The biaxial strain in the (001) plane at which the volume per atom of Ga2TeS (Ima2) reaches 26.484 Å³, within 0.002 Å³, is sought by calculations with PBE in GPAW. Calculations are available for -1.5, -0.75, 0, +0.75 and +1.5 % only.

The first calculation, at 0 %, results in 26.443 Å³. So far the value is too low. +1.5 % is tried next, since stretching a crystal usually gives it more volume. It gives 26.483 Å³. The target of 26.484 Å³ is met within the tolerance, and the search is stopped.